CeIr5 (P6/mmm): pressure required for a target mean nearest-neighbour distance

For CeIr5 (P6/mmm), the pressure giving a mean nearest-neighbour distance of 2.6569 Å within 0.0030 Å is located with PBEsol calculations in the unnamed plane-wave code. Computations were restricted to 0, 5, 10, 15 and 20 GPa.

Starting at 0 GPa, the result is 2.6900 Å.

The current value is too high, and pressure usually brings the atoms closer together. Accordingly, 10 GPa is tried next and yields 2.6576 Å. The result matches the target of 2.6569 Å within tolerance, and no further runs are needed.